# Finding a target band gap for SiC (wurtzite) by varying the biaxial strain in the (0001) plane

We want to find the biaxial strain in the (0001) plane at which SiC (wurtzite) has a band gap of 2.77 eV, allowing 0.01 eV either way. Each run is a calculation with r2SCAN in GPAW. Before these calculations, the crystal structures had been relaxed with a different method, PBEsol. Runs are available at -0.8, 0, +0.8 and +1.6 % and at no other settings.

Starting at 0 %, the calculation returns 2.68 eV. That is too low. With one run we cannot yet tell which way to go, so we try −0.8 % next and get 2.58 eV.

A straight line through the last two runs reaches the target at about +0.72 %. The nearest available setting is +0.8 %, which gives 2.77 eV. This is within the tolerance of the target, so the search ends here after three runs.